### Ta2O5 (Pmmn): locating a target gap between filled and empty levels as a function of share of O replaced by Si

The share of O replaced by Si required for the gap between filled and empty levels of Ta2O5 (Pmmn) to reach 0.13 eV, within a tolerance of 0.07 eV, is located by a series of PBEsol runs in CP2K 2026.2. The geometries used here were obtained from an earlier relaxation with r2SCAN. Runs could be performed at 0, 2.5, 5 and 10 % only.

The search is started at 5 %, where 0.34 eV is obtained. As this value lies above the target and the direction of change is not yet known, a second run is performed at 2.5 %, giving 0.37 eV. The last step went in the wrong direction, so 10 %, on the other side, is tried next, giving 0.00 eV. No setting meets the tolerance. The neighbouring settings 5 % and 10 % give results either side of the target of 0.13 eV, but neither lies close enough. The nearer is 10 %, with 0.00 eV, and a straight line between the two results reaches 0.13 eV at about 8.1 %.